Objective: a band gap of 1.621 eV ± 0.006 eV for SrCaTi2O6 (P4mm), reached by adjusting the biaxial strain in the (001) plane. Method: LDA, run in VASP. All structures were first relaxed with PBEsol and then used as input. Only 0, +1.2, +2.4 and +3.6 % are available as settings for the runs.

At 0 %, the first calculation yields 1.731 eV. Setting +1.2 % was chosen next. The first run, at the end of the available range, had given a value above the target, which leaves only settings on one side. The run with +1.2 % gives 1.727 eV.

The value moved toward the target without reaching it. A run further on, at +3.6 %, yields 1.620 eV. The search ends here, since the result is close enough to the target. Total: three runs. Interpolation gives approximately +3.58 % for an exact value of 1.621 eV.